The aim is to find, among 9 crystals of space group R3m, one with a mean nearest-neighbour distance of 2.532 Å ± 0.030 Å. Candidates are calculated one by one with r2SCAN in VASP.

The table below gives the known mean atomic mass for each candidate.

| candidate | mean atomic mass (u) |
|---|---|
| In7As5P2 | 88.59 |
| Cd3PbS4 | 84.08 |
| AlGa4Sb5 | 91.47 |
| GaAsO3 | 38.53 |
| GeSnPbC | 102.64 |
| Al2BiSb | 96.18 |
| Sc3AlInN5 | 34.67 |
| AlInCdO4 | 45.46 |
| Ge5Sn2Pb | 100.97 |

For crystals of space group R3m, a higher mean atomic mass mostly goes with a larger mean nearest-neighbour distance. The choice of candidate follows this. A first calculation on Al2BiSb gives 2.701 Å. The result exceeds the target. We move to Cd3PbS4, with a lower mean atomic mass of 84.08 u, and get 2.580 Å. To bring the value down, a crystal with a lower mean atomic mass is chosen. This is AlInCdO4 (45.46 u), which gives 1.996 Å. Result: none found. The search rule and the data collected place the mean atomic mass of the wanted crystal between 45.46 u and 84.08 u. Every candidate not yet tried lies outside this range. The closest value was Cd3PbS4's, at 2.580 Å.